At which biaxial strain in the (110) plane does the volume per atom of Y3InC (Pm-3m) reach 23.4 Å³, within 0.1 Å³? We answer this with r2SCAN calculations in VASP. The choice is limited to -2.4, -1.2, 0, +1.2 and +2.4 %, the only settings at which runs can be made.

The first run, at 0 %, gives 23.8 Å³. Because stretching a crystal usually gives it more volume, a value that is too high points to -1.2 %. That run gives 23.4 Å³. This is within the tolerance, so the search stops here.